We want to find, among 10 crystals that contain iridium, one whose volume per atom is 22.089 Å³ to within 0.300 Å³. Each candidate is calculated in turn with PBEsol in VASP 6.6.1.

We already know the mean atomic mass of every candidate, as the table below shows.

```
candidate,structure,mean atomic mass (u)
LaIr3B2,P6/mmm,122.86
CoNiIrSi6,I4mm,53.15
Cu2IrReN6,R-3,58.96
IrSb3,Im-3,139.38
IrGe,C2/m,132.43
LaIrGe,I4_1md,134.59
LaIr3SiGe,P-6m2,136.05
Al8Cu2PtIr,P422,60.85
MgZrTlIr,F-43m,128.03
PtIrGe2,Pmc2_1,133.14
```

For crystals that contain iridium, a higher mean atomic mass mostly goes with a larger volume per atom, as earlier results show. We use this to choose among the candidates.

For Al8Cu2PtIr, the first candidate, the result is 15.127 Å³.

The value lies below the target, so the next candidate should have a higher mean atomic mass. We choose LaIr3B2 (122.86 u) and obtain 13.670 Å³.

Against expectation, LaIr3B2 moved away from the target, a reminder that the mean atomic mass is only a rough guide. Being below the target, this points to a higher mean atomic mass, so we try IrSb3 at 139.38 u. It yields 24.963 Å³.

Following a straight line through the previous two results leads to a mean atomic mass of about 135.18 u, so the next candidate is LaIrGe, at 134.59 u. It gives 22.114 Å³.

It matches the target of 22.089 Å³, and the search stops with this crystal.